Screening crystals of space group Cmmm for a specified formation energy

Target: a formation energy of −1.0414 eV/atom ± 0.1000 eV/atom. Candidates: 10 crystals of space group Cmmm. Method: r2SCAN, VASP 6.6.1, one candidate per run.

Earlier calculations give the following values of mean nearest-neighbour distance for the candidates.

| candidate | mean nearest-neighbour distance (Å) |
|---|---|
| Ga4Sb3As | 2.887 |
| Ti8CN7 | 2.117 |
| Al2Co | 2.469 |
| ScNbN2O | 1.950 |
| W2SiGe | 2.549 |
| ZrHf2N | 2.232 |
| ZrHf2TiO8 | 2.021 |
| ZrHf2VO8 | 2.001 |
| ZrTiW12 | 2.732 |
| RbKSr2Cl6 | 2.957 |

The choice is guided by earlier results for crystals of space group Cmmm: in most of them, a larger mean nearest-neighbour distance is accompanied by a higher formation energy.

The first candidate is ZrHf2TiO8, and its formation energy comes out at −3.7041 eV/atom. Since the value lies below the target, ZrTiW12 is chosen for its larger mean nearest-neighbour distance of 2.732 Å. Its result is 0.0278 eV/atom. Linear estimate from the last two results: a mean nearest-neighbour distance of about 2.528 Å. The closest candidate left is W2SiGe, at 2.549 Å, which gives 0.4132 eV/atom. The result for W2SiGe moved away from the target, contrary to the working rule, so the mean nearest-neighbour distance is not all that counts. The search continues. Since the value lies above the target, ZrHf2N is chosen for its smaller mean nearest-neighbour distance of 2.232 Å. Its result is −1.0922 eV/atom. This crystal is therefore the one sought, and no further candidates are examined.